At which share of Si replaced by Hf does the lattice parameter a of SiO2 (rutile) equal 4.635 Å, within 0.030 Å? Calculations with LDA in VASP settle it. Settings are fixed in advance. They are 0, 25, 50, 75 and 100 %, and runs are possible at these only.

The search starts at 25 %. The result is 4.334 Å.

Too low so far. To find the direction, the next run is at 75 %. The result is 4.627 Å.

The target is met. The search ends here, after two runs.